Choosing from films with (11-20) faces by net spin moment per atom

Which of 10 films with (11-20) faces has a net spin moment per atom of 0.8 μB, within 0.1 μB? I calculated the net spin moment per atom for one candidate at a time, using PBE in VASP.

For each candidate, the mean nearest-neighbour distance is known from previous calculations:

```
candidate       crystal structure                    film  mean nearest-neighbour distance (Å)
TiMo2N3(11-20)                  –  9 Å, Ti at the surface                                2.102
KNdO2(11-20)                 R-3m                   3.6 Å                                2.266
MgNiO2(11-20)                R-3m                   4.5 Å                                2.007
MnCdS2(11-20)                 R3m                   8.2 Å                                2.401
MnFeSe2(11-20)              P-3m1                   3.8 Å                                2.514
MnCdTe2(11-20)                R3m                   9.2 Å                                2.731
CoNiPd(11-20)                P3m1                   5.3 Å                                2.419
MgFeB4(11-20)              P6/mmm                   9.0 Å                                1.914
FeSb(11-20)             NiAs type                   8.0 Å                                2.560
AlCoCu(11-20)                P3m1                   4.0 Å                                2.423
```

In earlier results for films with (11-20) faces, the net spin moment per atom was mostly larger where the mean nearest-neighbour distance was larger. I took this as the guide for the search. CoNiPd(11-20) comes first. The calculation gives 1.0 μB. Too high. I moved to a smaller mean nearest-neighbour distance with KNdO2(11-20) (2.266 Å), which gives 0.8 μB. That meets the target of 0.8 μB, and the search stops after two runs.